Calculations with HSE06 in VASP are made for one candidate at a time to find which of 10 crystals that contain antimony has a band gap of 0.934 eV to within 0.040 eV. All structures were first relaxed with PBEsol and then used as input. Candidates and their known mean atomic masses:

```
candidate       structure  mean atomic mass (u)
Pb2SbAs3O12          P312                    53
Ga3SbP2              Imm2                    65
Al3Ga4InSb4As4         Pm                    79
AlBSb2              P-4m2                    70
AlIn3Sb4            P-43m                   107
GaInSb2              Ima2                   107
Ga5Sb2AsP2             Pm                    73
AlInSbAs              R3m                    85
Al2Ga2Sb3P          P-4m2                    74
SbTe4              P4/mcc                   126
```

Earlier results for crystals that contain antimony show that those with a higher mean atomic mass mostly have a smaller band gap. This guides the choice of candidates.

1. Run 1: Pb2SbAs3O12, 3.256 eV.
2. The value exceeds the target. Next is AlIn3Sb4, which has a higher mean atomic mass (107 u). Result: 0.927 eV.

This crystal meets the target, and no further candidates need to be checked.